**Screening crystals that contain niobium for a chosen formation energy**

The question was which of 13 crystals that contain niobium came to a formation energy of -2.05 eV/atom, within 0.10 eV/atom. Candidates were calculated one after the other with PBEsol in Quantum ESPRESSO.

The table below records the mean nearest-neighbour distance of the candidates, taken from earlier calculations.

```
candidate	structure	mean nearest-neighbour distance (Å)
NbMo2N3	P6_3/mmc	2.17
NbCr4C5	R-3m	2.05
NbMoCN	Pm	2.17
Nb2SbAsO8	P1	1.91
Sr3ScNbO7	I4mm	2.11
YScTaNbO8	P2	1.96
HfNbGe2O8	P422	1.86
TaNbO5	P2_1/m	1.89
NbW7	P-4m2	2.60
Ti2NbPbO6	P4/mmm	2.07
TiNb3C4	Pm-3m	2.21
NbCrTe4	Cmmm	2.65
TaNbP2	Cc	2.51
```

Earlier results for crystals that contain niobium showed that those with a larger mean nearest-neighbour distance mostly had a higher formation energy. This guided the choice of candidates.

First candidate: NbMoCN. Its formation energy came out as -0.62 eV/atom. Since the value was too high, the next candidate needed a smaller mean nearest-neighbour distance. HfNbGe2O8, at 1.86 Å, was run and gave -2.37 eV/atom. Fitting a straight line to the last two results pointed to a mean nearest-neighbour distance of about 1.92 Å. Next was Nb2SbAsO8, with 1.91 Å, the nearest available. Result: -2.09 eV/atom. Its result lay within the tolerance, so this was the crystal looked for. The search ended after three runs.